## Search among point defects in crystals that contain silicon for a crystal with the wanted substitution energy

This search looks for a crystal with a substitution energy of -0.6 eV, within 0.1 eV, among 9 point defects in crystals that contain silicon. Each candidate in turn gets a PET-MAD-S 1.6+D3(BJ) calculation in UPET.

The following table lists the change in volume per atom for each candidate, taken from earlier calculations.

| candidate | crystal structure | defect | change in volume (%) |
|---|---|---|---|
| Si4SnC5 | P3m1 | N-doped, cell of 40 atoms | -0.535 |
| HfTiSi2C4 | P3m1 | In-doped, cell of 32 atoms | 2.739 |
| InSiTe3 | P-31m | Cd-doped, cell of 30 atoms | -0.476 |
| Si5Ge3C2 | C2 | Sn-doped, cell of 30 atoms | 1.738 |
| SiS2 | CdI2 type | Br-doped, cell of 54 atoms | 1.134 |
| Si5GeN8 | I-4 | Ga-doped, cell of 28 atoms | 1.946 |
| Si5Ge2SnC4 | R3 | As-doped, cell of 24 atoms | -0.206 |
| Si3SnC4 | P3m1 | Ge-doped, cell of 32 atoms | 0.852 |
| SiC | P6_3mc | B-doped, cell of 32 atoms | 1.400 |

The choice follows a trend in earlier results for point defects in crystals that contain silicon: where the change in volume per atom is larger, the substitution energy is mostly higher as well.

For the first candidate, Ge-doped Si3SnC4, the calculation yields a substitution energy of 1.2 eV. Too high, so we turn to N-doped Si4SnC5, whose change in volume per atom of -0.535 % is smaller. It gives -1.2 eV. A linear estimate from the last two results points to a change in volume per atom near -0.188 %. The closest remaining candidate is As-doped Si5Ge2SnC4, at -0.206 %, and it yields -0.6 eV. The calculation for As-doped Si5Ge2SnC4 returns -0.6 eV, close enough to -0.6 eV. The search takes three runs.